We determine the biaxial strain in the (010) plane for which the mean nearest-neighbour distance of MgZnCd2O4 (Cmc2_1) equals 2.025 Å within 0.001 Å, and we do so by running r2SCAN calculations in VASP 6.6.1. The calculations are possible at -3.6, -2.4, -1.2 and 0 % and at no other setting.

We start at -1.2 % and obtain 2.019 Å.

The current value is too low, and stretching a crystal usually moves its atoms apart. The next setting is therefore 0 %. It returns 2.025 Å. The search stops here, with two runs in total, because this value matches 2.025 Å closely enough.